## Setting the mean nearest-neighbour distance of HgI (I4/mmm) by varying the biaxial strain in the (001) plane

This part of the report searches for the biaxial strain in the (001) plane that gives HgI (I4/mmm) a mean nearest-neighbour distance of 2.693 Å, within 0.001 Å, based on calculations with HSE06+D3 in VASP. Only the settings -3, -2, -1 and 0 % were available for the runs.

Starting at 0 %, the calculation returns 2.679 Å. A value below the target was obtained in the first run, which used a setting at one end of the range. The search is therefore continued on the one remaining side, with -1 %. The result is 2.683 Å. The last two runs give a straight line that meets the target at roughly -3.5 %, and the run at the closest available setting, -3 %, gives 2.693 Å. This value is sufficiently close to the target, and so no further runs were needed.